**Screening crystals that contain oxygen by density**

Which of 17 crystals that contain oxygen has a density of 6.42 g/cm³, within 0.30 g/cm³? Density is calculated one candidate at a time with r2SCAN in the unnamed plane-wave code. Each candidate with its known mean atomic mass:

```
candidate            mean atomic mass (u)
KTi2BiO6 (I-42m)                     44.0
LuTaO4 (Pc)                          70.0
KNaNb2O6 (R3m)                       34.4
CuAg3SO (R3m)                        72.5
Ba2TaInO6 (P4/mmm)                   66.6
TaO (rock salt)                      98.5
LaLu3Al4O12 (Im-3m)                  48.2
ScAlSi2O7 (C2)                       21.8
TlAu7O4 (C2/m)                      137.3
HgO2 (Pa-3)                          77.5
AlBiO3 (R-3)                         56.8
Pb3O4 (P4_2/mbc)                     97.9
Ta3WO8 (C2/m)                        71.2
ScWO4 (Cmmm)                         48.8
Zr3TiO8 (Amm2)                       37.5
BaZrSeO2 (P4/mmm)                    67.9
TiAl2O5 (Cmcm)                       22.7
```

In earlier results for crystals that contain oxygen, the density is mostly higher when the mean atomic mass is higher. This is used to pick candidates. Start with ScAlSi2O7. Its density is 3.48 g/cm³. That is too low, so the next candidate has a higher mean atomic mass: ScWO4, with 48.8 u. It gives 7.00 g/cm³. By a straight line through the last two points, the target lies near 44.4 u in mean atomic mass. KTi2BiO6 (44.0 u) is nearest and gives 6.22 g/cm³. This crystal meets the target of 6.42 g/cm³ within tolerance. Search ends.